# Finding the isotropic strain at which Zn6Mo (Fm-3m) reaches a target volume per atom

Goal: find the isotropic strain that gives Zn6Mo (Fm-3m) a volume per atom of 14.5 Å³, to within 0.1 Å³. Method: PBEsol in the unnamed plane-wave code. Only -3.82, -2.29, 0 and +0.97 % can be used as settings.

The first run is at 0 %. It gives 15.5 Å³.

The value so far is too high. Since a stretched lattice has more volume per atom, the next setting is -2.29 %. It gives 14.5 Å³.

The tolerance is met, and no further run is needed.